# Finding the pressure that gives Ca (fcc) the wanted density

At which pressure does the density of Ca (fcc) come to 1.787 g/cm³, within 0.010 g/cm³? We answer this with MEAM calculations in LAMMPS. Calculations are only available at the following settings: 0, 1, 2 and 4 GPa.

At 2 GPa, the first run gives 1.674 g/cm³. The value so far is too low. Since pressure raises the density, the next setting to try is 4 GPa, which gave 1.784 g/cm³. We have our answer: 4 GPa, with a result of 1.784 g/cm³. That took two runs.